# Search among crystals that contain scandium for a target band gap

Our aim was to identify, among 11 crystals that contain scandium, a crystal with a band gap of 1.33 eV to within 0.20 eV. Each candidate's band gap was calculated in turn with PBEsol in Quantum ESPRESSO. The table below lists the formation energy of the candidates, taken from calculations carried out earlier.

```
candidate,structure,formation energy (eV/atom)
ScBiS2,C2/c,-1.2940
Sc2ZrO5,Cmc2_1,-3.6013
CsRbScTlCl6,F-43m,-1.9191
Sc2ZrB6,R-3m,-0.9578
La2ScGaO6,P4/mmm,-3.0844
ScNi,CsCl type,-0.4962
YSc2InN4,P4/mmm,-1.4014
Sc2Al2InN5,R3m,-1.2548
Sc3InC,Pm-3m,-0.7348
ScAl2InSe6,Cm,-0.9007
Sc2SiSnO7,Cm,-2.8487
```

Among crystals that contain scandium, a higher formation energy has generally gone together with a smaller band gap in earlier results, so the search was steered accordingly.

A first calculation, for Sc2SiSnO7, yielded a band gap of 3.96 eV. That was higher than wanted, so the search continued with Sc2Al2InN5, which has a higher formation energy at -1.2548 eV/atom. Its result was 1.21 eV. With this result the sought crystal had been found, and no further candidates were examined.